## The volume per atom of Co4AgRh (P-6) as a function of biaxial strain in the (10-10) plane

Our task is to find the biaxial strain in the (10-10) plane that brings the volume per atom of Co4AgRh (P-6) to 13.7 Å³, within 0.1 Å³. Each trial is a calculation with RPBE, run in SIESTA 5.4.2. Not every setting can be computed. The runs are limited to 0, +1.5, +3 and +4.5 %.

The search begins at 0 %, and this run gives 13.2 Å³. Here the result is too low. Since stretching a crystal usually gives it more volume, we can tell where to look rather than guess. The next run uses +3 %, and it yields 13.7 Å³. This is within the tolerance of the target, so the search ends after two runs.